Among 9 crystals of space group P-43m that contain sulfur, we are looking for one with a static permittivity of 6.8, within 0.1. We compute the static permittivity for one crystal after another, using r2SCAN in the unnamed code.

From earlier calculations, we already know the band gap of each candidate:

\begin{tabular}{lr}
\hline
candidate & band gap (eV) \\
\hline
TaCu3S4 & 2.09 \\
Zn4TeS3 & 1.72 \\
Zn3BeS4 & 3.39 \\
Zn4SeS3 & 2.40 \\
Mg3ZnS4 & 3.58 \\
MgZn3S4 & 2.94 \\
Cd4SeS3 & 1.38 \\
Zn3CdS4 & 2.30 \\
ZnCd3S4 & 1.74 \\
\hline
\end{tabular}

For crystals of space group P-43m that contain sulfur, earlier results suggest that a larger band gap mostly goes with a lower static permittivity. That tells us which candidate to try.

We start with MgZn3S4, and its static permittivity comes out as 8.0. The result exceeds the target, so a larger band gap is needed. Mg3ZnS4 has 3.58 eV and gives 6.8. So this crystal is the one we wanted, and we are done.